A target mean nearest-neighbour distance among crystals that contain sulfur

Let's find which of 11 crystals that contain sulfur reaches a mean nearest-neighbour distance of 2.5183 Å, within 0.0200 Å. The mean nearest-neighbour distance of each candidate comes from PET-OMat-S+D3(BJ) in UPET, one at a time. We start with the mean atomic mass, which is known for all of them.

<table>
<tr><th>candidate</th><th>mean atomic mass (u)</th></tr>
<tr><td>ReSeS (P-1)</td><td>99</td></tr>
<tr><td>Cd6SeS5 (P-62m)</td><td>76</td></tr>
<tr><td>GaSBr (Pmmn)</td><td>61</td></tr>
<tr><td>Bi6Sb2Te10SeS (P1)</td><td>144</td></tr>
<tr><td>Na2S (rutile)</td><td>26</td></tr>
<tr><td>Bi2Sb2Te2Se3S (Pm)</td><td>119</td></tr>
<tr><td>Zn3CdTe2SeS (P3m1)</td><td>84</td></tr>
<tr><td>ZrHf2TiS8 (P2/m)</td><td>63</td></tr>
<tr><td>BeCdSeS (R3m)</td><td>58</td></tr>
<tr><td>GaInS2 (P6_3mc)</td><td>62</td></tr>
<tr><td>WTeS (P6_3mc)</td><td>114</td></tr>
</table>

Earlier results for crystals that contain sulfur show that those with a higher mean atomic mass mostly have a larger mean nearest-neighbour distance. That gives us a way to choose the next candidate.

So we try BeCdSeS first, and the mean nearest-neighbour distance is 2.2258 Å. The result is below the target, so we pick a crystal with a higher mean atomic mass, namely ReSeS at 99 u, and get 2.4167 Å. A straight line through the last two results puts the target at a mean atomic mass of about 121 u. Of the crystals left, Bi2Sb2Te2Se3S comes nearest with 119 u, and it gives 2.8514 Å. The linear estimate says a mean atomic mass of about 104 u. The best match left is WTeS, with 114 u, and it comes out at 2.5243 Å. This is close enough to the target of 2.5183 Å, so the search can stop with this crystal.